This workflow searches for the strain along [11-20] under uniaxial stress that brings the mean nearest-neighbour distance of MgZnSi2O6 (R3) to 1.799 Å (tolerance 0.001 Å). Each run is a PBEsol calculation in the unnamed code. The workflow supports runs at the following settings only: -3.6, -2.4, -1.2 and 0 %.

A first calculation at 0 % returns 1.817 Å. Because stretching a crystal usually moves its atoms apart and the current value is too high, the workflow selects −2.4 % as the next setting. It returns 1.804 Å. A straight line through the last two runs reaches the target at about −3.3 %. The nearest available setting is −3.6 %, which gives 1.799 Å. With 1.799 Å at −3.6 %, the target of 1.799 Å is met and the search stops after three runs.